The aim here is to find the biaxial strain in the (110) plane at which the mean nearest-neighbour distance of SnO2 (rutile) comes to 2.0770 Å, within 0.0020 Å. Each step is an r2SCAN calculation run in VASP. Since calculations could be done at -2, -1, 0, +1 and +2 % only, the question must be answered among these values.

Starting at -2 %, we find 2.0327 Å. At present the result is too low. We know that stretching a crystal usually moves its atoms apart, and this points towards -1 %. That setting gives 2.0492 Å. A linear estimate based on the last two results gives about +0.7 %. The closest setting available is +1 %, and there the result is 2.0701 Å. Fitting a straight line to the last two runs puts the target at about +1.7 %. We take +2 %, as close as we can get, and find 2.0772 Å. This lies within the tolerance, so 2.0770 Å counts as reached after four runs in total.